To find a crystal with a mean nearest-neighbour distance of 2.669 Å (within 0.030 Å) among 10 crystals of space group P-4m2, I ran PET-OMat-S calculations in UPET, one candidate after another. The table below lists each candidate together with its mean atomic mass, known beforehand.

```
candidate   mean atomic mass (u)
ZrHfPt2Ge2                   134
Nb3SnS8                       54
Si3Pb                         73
HgPbTe2                      166
GaBP2                         36
AlBP2                         25
InBP2                         47
Ca2HfMnBi4                   144
SiGeSn2O8                     39
Al2Co2NiCu                    49
```

Earlier results for crystals of space group P-4m2 show that those with a higher mean atomic mass mostly have a larger mean nearest-neighbour distance, and I used that to guide the choice.

First up was InBP2, at 2.184 Å. The value falls short, which calls for a higher mean atomic mass. ZrHfPt2Ge2, with 134 u, gave 2.676 Å. So this is the crystal in question, and the search ended after two runs.